The band gap of films that contain oxygen and a search for a target value

The task is to find, among 10 films that contain oxygen, a crystal whose band gap is 4.63 eV to within 0.10 eV. I run r2SCAN calculations in VASP for one candidate after another. Earlier calculations give the mean nearest-neighbour distance of each candidate, listed in the table below.

\begin{tabular}{lrrr}
\hline
candidate & crystal structure & film & mean nearest-neighbour distance (Å) \\
\hline
RbO(100) & Immm & 4.2 Å & 2.090 \\
SrSO3(010) & P2\_1/m & 7.9 Å & 1.728 \\
Ag4WO4(001) & I4/mmm & 7.3 Å & 2.109 \\
MgSiO3(0001) & R-3 & 9.1 Å & 1.804 \\
MgZnO2(11-20) & P3m1 & 4.9 Å & 1.906 \\
TiO2(001) & C2/m & 6.3 Å & 1.859 \\
ZrSO(100) & P4/nmm & 5.4 Å & 2.279 \\
Al2CO(11-20) & P-6m2 & 5.2 Å & 1.924 \\
CaLaAlO4(100) & I4mm & 3.7 Å & 2.029 \\
ZrSiGe2O8(010) & Cmmm & 9.6 Å & 1.822 \\
\hline
\end{tabular}

Earlier results on films that contain oxygen link a larger mean nearest-neighbour distance to a smaller band gap in most cases, and I rely on that when picking candidates.

1. For TiO2(001), the first crystal I calculate, the result is 2.97 eV.
2. The result lies below the target. Next I take MgSiO3(0001), with a smaller mean nearest-neighbour distance of 1.804 Å, and obtain 4.56 eV.

This is the crystal I was looking for, so the search ends here.